r2SCAN calculations in the unnamed code locate the biaxial strain in the (001) plane that gives Si3N4 (Fd-3m) a volume per atom of 8.342 Å³, within 0.020 Å³. The available runs cover -1.5, -0.75, 0, +0.75 and +1.5 % and no settings in between.

The first run, at 0 %, gives 8.249 Å³.

The current result is too low, and stretching a crystal usually gives it more volume. The search therefore tries +0.75 % next and obtains 8.329 Å³.

That result meets the tolerance, and the search ends after two runs.